For NbVO4 (Cmmm), we vary the biaxial strain in the (001) plane and calculate the density with PBEsol in VASP until it meets 5.39 g/cm³, within 0.01 g/cm³. Only the settings -1.6, -0.8, 0, +0.8 and +1.6 % are available for runs.

The first run, at 0 %, gives 5.34 g/cm³. Because stretching a crystal usually lowers its density, a result that is too low points to -0.8 % as the next setting. That run gives 5.39 g/cm³. The target of 5.39 g/cm³ is met within the tolerance, so no further run is needed.